# Identifying one of the films that contain arsenic with a specified ionisation energy

Target for this search: an ionisation energy of 4.72 eV, within 0.04 eV, among 9 films that contain arsenic. The candidates are calculated one by one with revPBE in SIESTA. The crystal structures were relaxed beforehand with PBEsol.

For each candidate, the band gap is available from earlier work and is summarised here.

| candidate | crystal structure | film | band gap (eV) |
|---|---|---|---|
| AlGaInAs3(010) | Cm | 8.2 Å | 1.2 |
| MgSnAs2(11-20) | R3m | 4.3 Å | 1.4 |
| AlAs(10-10) | wurtzite | 6.9 Å | 1.6 |
| Ga3SbAs2(010) | Imm2 | 12.3 Å | 0.7 |
| Tl3AsSe3(11-20) | R3m | 14.6 Å | 1.0 |
| NaLiAsPN4(100) | I-4 | 9.9 Å | 1.3 |
| InAs(110) | zinc blende | 12.9 Å | 0.8 |
| In2AsN(11-20) | P3m1 | 5.8 Å | 0.5 |
| Al2GaIn3As3P3(010) | Cm | 12.3 Å | 1.2 |

In earlier work on films that contain arsenic, crystals with a larger band gap have mostly shown a higher ionisation energy. The next candidate is chosen with this in mind.

First, MgSnAs2(11-20) was calculated, giving 5.28 eV. As the value is too high, the search moved to a smaller band gap, choosing InAs(110) (0.8 eV). The calculation gave 4.71 eV. The result matches the target of 4.72 eV, so this is the crystal that was looked for. The search took two runs.